# The density of NaLaSn2O6 (Fm-3m) as a function of pressure: search for the target value

The pressure at which the density of NaLaSn2O6 (Fm-3m) reaches 6.27 g/cm³ within 0.02 g/cm³ is sought. It is determined by PBE calculations with VASP. Calculations can be carried out only at 0, 2.5, 5 and 10 GPa.

The calculation at 0 GPa yields 6.09 g/cm³.
It is known that pressure raises the density. With the current value too low, 5 GPa was therefore chosen next, and 6.28 g/cm³ was obtained.
The target of 6.27 g/cm³ is thus met within the tolerance, and the search is concluded after two runs.
An exact 6.27 g/cm³ would correspond to about 4.74 GPa, as interpolated between the runs.